To locate the biaxial strain in the (110) plane at which SiGe2 (I-4m2) attains a strain normal to the plane of -1.593 % within 0.200 %, we performed PBEsol calculations in GPAW at several settings. The setup permits computations at -2, -1, +1 and +2 %, and no further settings are included in the series.

The search opens with a run at -2 %, which gives 1.534 %.

As the current result is too high and a crystal that is stretched in a plane usually gets thinner across it, the search continues on the side this indicates, with -1 %. That run gives 0.767 %.

A straight line through the last two runs reaches the target at about +2.1 %. The nearest available setting is +2 %, and there the calculation gives -1.556 %.

That is close enough to the target, so the search stops at this point, having taken three runs.

The complete sequence of runs, from the first to the last, is given in the following table.

```
strain (%)  normal strain (%)
-2                      1.534
-1                      0.767
2                      -1.556
```